## Tuning the band gap of AlInAsP (P3m1) through the strain along [11-20] under uniaxial stress

Our aim is a band gap of 0.538 eV for AlInAsP (P3m1), within 0.010 eV, by choosing the strain along [11-20] under uniaxial stress. We find the right setting through PBEsol calculations done with ABINIT. All structures had first been relaxed with PBE, and the calculations were then done on those structures. Keep in mind that runs are possible at 0, +1.5, +3 and +4.5 % and at no other settings.

The first run, at 0 %, gives 0.560 eV. Too high at the first, end-of-range setting. That leaves settings on one side only. The next, +1.5 %, gives 0.497 eV. The search ends without a matching setting. The settings 0 % and +1.5 % are neighbours, and the target of 0.538 eV lies between their results, but neither result falls within the tolerance. The closer of the two is 0 %, with 0.560 eV. A straight line between the two results would reach the target at about +0.5 %.